This search looks for the share of N replaced by C that brings the density of TaNbN2 (Pm) to 10.874 g/cm³ within 0.030 g/cm³, using VASP with r2SCAN. The settings available for a run are 0, 16.7, 66.7, 83.3 and 100 %, and nothing in between.

The first run, at 16.7 %, gives 10.821 g/cm³.

We are below the target, but one run does not give us a slope. At 0 %, the next run gives 10.956 g/cm³. Between 0 % and 16.7 %, two adjacent settings, the result crosses 10.874 g/cm³, but neither lands within the tolerance. The nearest result is 10.821 g/cm³, from 16.7 %. Interpolating linearly between them gives an estimate of about 10 %.